Setting the pressure to obtain a target lattice parameter b for H11C16N3 (P-1)

Using the unnamed code and rVV10, we look for the pressure at which the calculated lattice parameter b of H11C16N3 (P-1) equals 8.2230 Å, allowing a deviation of 0.0200 Å. Keep in mind that runs are available only at 0, 1, 2 and 3 GPa, so the answer has to be one of these values.

The first calculation, at 0 GPa, yields 8.6141 Å. Our current result is too high, and we know that pressure usually shortens the lattice parameters. This tells us which side of the range to search, and the next run, with 2 GPa, gives 8.2290 Å. Since the value now falls within the tolerance, no further runs are needed, and the search finishes after two runs.